Selecting a crystal with a set surface energy from films with (11-20) faces

Among 11 films with (11-20) faces, the workflow seeks one with a surface energy within 0.100 J/m² of 2.676 J/m², calculating the surface energy with LDA in the unnamed plane-wave code for one candidate at a time. The following mean nearest-neighbour distances come from earlier calculations on the candidates.

```json
[
  {"candidate": "WMo2C3(11-20)", "crystal structure": "P-6m2", "film": "4.3 Å", "mean nearest-neighbour distance (Å)": 2.055},
  {"candidate": "TiTa3C3(11-20)", "crystal structure": "R3m", "film": "7.7 Å", "mean nearest-neighbour distance (Å)": 2.060},
  {"candidate": "Fe3CoNiPt(11-20)", "crystal structure": "P3m1", "film": "7.9 Å", "mean nearest-neighbour distance (Å)": 2.351},
  {"candidate": "Hg2AsI(11-20)", "crystal structure": "R3m", "film": "4.4 Å", "mean nearest-neighbour distance (Å)": 2.570},
  {"candidate": "MgSnN2(11-20)", "crystal structure": "R3m", "film": "5.1 Å", "mean nearest-neighbour distance (Å)": 1.977},
  {"candidate": "NaYAsBr(11-20)", "crystal structure": "R3m", "film": "4.1 Å", "mean nearest-neighbour distance (Å)": 2.719},
  {"candidate": "In4As3N(11-20)", "crystal structure": "R3m", "film": "10.2 Å", "mean nearest-neighbour distance (Å)": 2.410},
  {"candidate": "YTaC2(11-20)", "crystal structure": "R-3m", "film": "6.5 Å", "mean nearest-neighbour distance (Å)": 2.127},
  {"candidate": "Ga5AsP2N2(11-20)", "crystal structure": "R3m", "film": "3.6 Å", "mean nearest-neighbour distance (Å)": 2.023},
  {"candidate": "Zr2SN2(11-20)", "crystal structure": "P6_3/mmc", "film": "3.6 Å", "mean nearest-neighbour distance (Å)": 2.114},
  {"candidate": "Na2BrCl(11-20)", "crystal structure": "R-3m", "film": "8.0 Å", "mean nearest-neighbour distance (Å)": 2.693}
]
```

For films with (11-20) faces, the surface energy is mostly lower where the mean nearest-neighbour distance is larger, according to earlier results. The next candidate is chosen on this basis. The search starts with WMo2C3(11-20), whose surface energy comes out as 4.120 J/m². Too high. A candidate with a larger mean nearest-neighbour distance is next, Fe3CoNiPt(11-20) (2.351 Å), which gives 2.616 J/m². The search stops here, since this crystal matches 2.676 J/m².